Which of 10 crystals that contain tin has a density of states near the Fermi level of 0.422 states/eV per atom, within 0.020 states/eV per atom? Runs with rSCAN in GPAW 26.7.0 test one candidate at a time. These calculations start from structures relaxed with another method, PBE. The table gives the known mean atomic mass of each candidate.

\begin{tabular}{lr}
\hline
candidate & mean atomic mass (u) \\
\hline
CuAuSn8 (C222) & 121.0 \\
SnGeSiC (R3m) & 57.9 \\
Al2Sn (Immm) & 57.6 \\
SiSn (P3m1) & 73.4 \\
TaGe3Sn4 (P3m1) & 109.2 \\
Ge7Sn (Pmm2) & 78.4 \\
CuAuSi4Sn4 (C2) & 84.8 \\
Mn3CuAu2Sn2 (Amm2) & 107.5 \\
GeSn (R-3m) & 95.7 \\
SnSb (WC type) & 120.2 \\
\hline
\end{tabular}

Earlier results for crystals that contain tin show a trend. Those with a higher mean atomic mass mostly have a higher density of states near the Fermi level. This guides the choice of candidates. The first candidate, Ge7Sn, gives 0.019 states/eV per atom. Below the target. Next candidate: CuAuSn8, with a higher mean atomic mass of 121.0 u. Result: 0.416 states/eV per atom. The result is within the tolerance. This crystal is the answer. The search took two runs.